Finding the pressure that gives Ba2FePbO6 (Fm-3m) a chosen lattice parameter a

The question now is at which pressure the lattice parameter a of Ba2FePbO6 (Fm-3m) reaches 8.045 Å, to within 0.009 Å. I answer it with r2SCAN calculations in VASP. Keep in mind that the only settings I am able to compute are 0, 3, 6, 9 and 12 GPa.

My first calculation is at 0 GPa. It gives 8.223 Å. Since the value is too high and pressure usually shortens the lattice parameters, I shift to 6 GPa. The result there is 8.117 Å. The linear estimate from the last two runs is about 10.1 GPa. The nearest setting I can use is 9 GPa, and there I obtain 8.071 Å. A straight line through the last two runs reaches the target at about 10.7 GPa. The nearest setting available is 12 GPa, which gives 8.028 Å. No available setting works here. The target of 8.045 Å falls between the results of the neighbours 9 GPa and 12 GPa, and neither is within the tolerance. The closest is 12 GPa at 8.028 Å. Interpolating linearly, I would expect the target at roughly 10.8 GPa.

The next table gathers the runs described so far, listed in the order I ran them.

```
pressure (GPa)  a (Å)
0               8.223
6               8.117
9               8.071
12              8.028
```